Using PBEsol in GPAW, we look for the pressure at which the lattice parameter a of Al2O3 (C2/m) equals 11.79 Å to within 0.01 Å. Keep in mind that calculations are available only at 0, 2.5, 5, 7.5 and 10 GPa, so the answer has to be one of these settings.

We start at 0 GPa and obtain 11.85 Å.
So far the result is too high. Recall that pressure usually shortens the lattice parameters. Following that, we try 5 GPa next and obtain 11.71 Å.
A linear estimate from the last two points puts the target near 2.1 GPa. We take the closest setting, 2.5 GPa, and obtain 11.79 Å.
The target is met within the tolerance, and the search is complete.